This section determines the share of P replaced by As that brings the lattice parameter c of ZnGeP2 (I-42d) to 10.9826 Å, to within 0.0300 Å, using PBE as implemented in the unnamed plane-wave code. Calculations are available only at the settings 0, 25, 50, 75 and 100 %.

The search begins at 75 %, where the result is 11.2277 Å. The value is above the target, and one result alone does not indicate the direction to go. A second run at 100 % gives 11.3600 Å. A linear estimate from the last two results places the target near 29 %. The closest setting that can be used is 25 %, and it yields 10.9689 Å. This meets the target of 10.9826 Å within the tolerance, and the search concludes after three runs.